At which share of P replaced by As does LiZnP (half-Heusler) have a linear thermal expansion coefficient at 300 K of 15.69 ×10⁻⁶/K, within 0.07 ×10⁻⁶/K? Calculations with PBEsol in VASP provide the answer. The calculations can only be run at the following settings: 0, 25, 50, 75 and 100 %.

Our first run is at 75 %. It gives 15.98 ×10⁻⁶/K.

The result is too high, but from one point we cannot yet see the direction. A second run at 25 % gives 15.21 ×10⁻⁶/K.

From a straight line through the two latest points, the target should lie near 56 %. The closest setting available, 50 %, yields 15.68 ×10⁻⁶/K.

This agrees with the target within the tolerance, which concludes the search.